## Selecting from crystals that contain tellurium by band gap

Find which of 13 crystals that contain tellurium has a band gap within 0.10 eV of 1.80 eV. Each candidate is calculated in turn, using PBE in CP2K. All structures were first relaxed using r2SCAN.

Each candidate's mean atomic mass is already available and is listed here.

<table>
<tr><th>candidate</th><th>structure</th><th>mean atomic mass (u)</th></tr>
<tr><td>CaTe2</td><td>Pa-3</td><td>98.43</td></tr>
<tr><td>Ge2Sb2Te4Se</td><td>Cm</td><td>108.68</td></tr>
<tr><td>Si2GeSnTe8</td><td>P3</td><td>105.69</td></tr>
<tr><td>Sr2WTeO8</td><td>I-4</td><td>51.22</td></tr>
<tr><td>WMo2TeO12</td><td>P4</td><td>43.46</td></tr>
<tr><td>Sn4Te2SeS</td><td>Pm</td><td>105.13</td></tr>
<tr><td>Sn3Pb3Te5S</td><td>Pmmm</td><td>137.32</td></tr>
<tr><td>SnPb3Te2Se2</td><td>Pmmm</td><td>144.18</td></tr>
<tr><td>WPb2TeO8</td><td>I-4</td><td>71.15</td></tr>
<tr><td>Rh3Pb2Te2</td><td>R-3m</td><td>139.76</td></tr>
<tr><td>LuTe2</td><td>P4/nmm</td><td>143.39</td></tr>
<tr><td>PdSbTe</td><td>P2_13</td><td>118.59</td></tr>
<tr><td>AlGaIn6Te8</td><td>Amm2</td><td>112.90</td></tr>
</table>

In earlier results for crystals that contain tellurium, the mean atomic mass and band gap mostly move in opposite directions, a higher mean atomic mass going with a smaller band gap. This shapes the choice. The calculation for WPb2TeO8, taken first, gives 2.52 eV. Above target, so the next candidate has a higher mean atomic mass. This is CaTe2, at 98.43 u, giving 1.73 eV. The result agrees with the target of 1.80 eV within the tolerance, so this is the crystal sought.